The aim here is to find the strain along [11-20] under uniaxial stress for which BN (P-6m2) has a uniaxial stress of 24.774 GPa, within 3.000 GPa, using LDA calculations in CP2K. Runs are limited to -3, -1.5, +1.5 and +3 %, and no intermediate settings are available.

A first calculation is made at +1.5 % and gives 12.373 GPa.

Physically, more stretching needs more tensile stress. As the value so far is too low, the next run was made with +3 %, which yields 24.141 GPa.

The result is within the tolerance of the target value, so no further runs are needed.